We look among 12 single layers for one with an electron affinity of 4.14 eV, within 0.10 eV. Each candidate is calculated separately with rSCAN in VASP 6.6.1. From earlier calculations we have the following values of band gap for the candidates.

```json
[
  {"candidate": "ZnCl2", "band gap (eV)": 5.356},
  {"candidate": "InTe", "band gap (eV)": 1.804},
  {"candidate": "SnS2", "band gap (eV)": 1.974},
  {"candidate": "AlSb", "band gap (eV)": 1.210},
  {"candidate": "AlN", "band gap (eV)": 3.402},
  {"candidate": "AlP", "band gap (eV)": 2.771},
  {"candidate": "TiS2", "band gap (eV)": 0.338},
  {"candidate": "Mg2BrCl3", "band gap (eV)": 4.346},
  {"candidate": "PtTe2", "band gap (eV)": 0.838},
  {"candidate": "CdBiSbTe4", "band gap (eV)": 0.821},
  {"candidate": "AlAs", "band gap (eV)": 1.975},
  {"candidate": "CuI", "band gap (eV)": 2.593}
]
```

What we know from single layers is that a larger band gap tends to come with a smaller electron affinity. The choice of candidates follows from this. For AlSb, the first crystal we calculate, the electron affinity is 4.01 eV. The result is below target, so PtTe2, with a smaller band gap of 0.838 eV, is next. It gives 4.14 eV. We have found the crystal we were looking for, after two runs.